**Adjusting the biaxial strain in its plane to set the film height of InGeBiTe4 (single layer)**

We sought the biaxial strain in its plane at which InGeBiTe4 (single layer) had a film height of 10.746 Å, within 0.010 Å, and answered the question with PBE in VASP. Calculations could be performed at -1, -0.5, 0, +0.5 and +1 %, and at these settings alone.

The search began at -1 %, where the value came out at 10.850 Å. The first run used the extreme setting at one end of the available range, and its value was already too high. Only settings on one side of it could therefore bring the value down, and the next run used -0.5 %, which gave 10.797 Å.

A straight line through the two most recent runs met the target at roughly -0.02 %. Since 0 % was the nearest available setting, it was taken next. It gave 10.745 Å. It fell within the tolerance, so the search stopped at this point.